### The formation energy of crystals that contain palladium: a targeted search

The question addressed here is which of 11 crystals that contain palladium has a formation energy of -0.2238 eV/atom, within 0.0300 eV/atom. The formation energy is calculated with PBEsol in the unnamed code, one candidate at a time. Earlier calculations provide the volume per atom for each candidate, as given in the following table.

\begin{tabular}{lr}
\hline
candidate & volume per atom (Å³) \\
\hline
CoNi6Pd (P4/mmm) & 11.0 \\
InPd7 (Fm-3m) & 15.0 \\
ThPdSn (half-Heusler) & 25.2 \\
PdPt3Si4 (P-1) & 14.8 \\
Co12PdIr3 (P-6m2) & 11.6 \\
ZrPd6Si3Ge3 (P-6m2) & 15.5 \\
Fe2CoPd2 (I4mm) & 12.7 \\
Co9Pd5 (P3m1) & 12.1 \\
LaPd5 (P6/mmm) & 17.9 \\
InAuPdGe (P3m1) & 19.1 \\
Ni5Pd2Pt (P4/mmm) & 12.2 \\
\hline
\end{tabular}

In earlier results for crystals that contain palladium, the volume per atom and the formation energy mostly move in opposite directions: a larger volume per atom goes with a lower formation energy. This is used to select candidates. For Co12PdIr3, the first candidate, the calculated formation energy is 0.0889 eV/atom. Since the value is too high, a candidate with a larger volume per atom follows, namely InPd7 with 15.0 Å³. The calculation gives -0.2355 eV/atom. This crystal is the one looked for, and no further candidates need to be examined.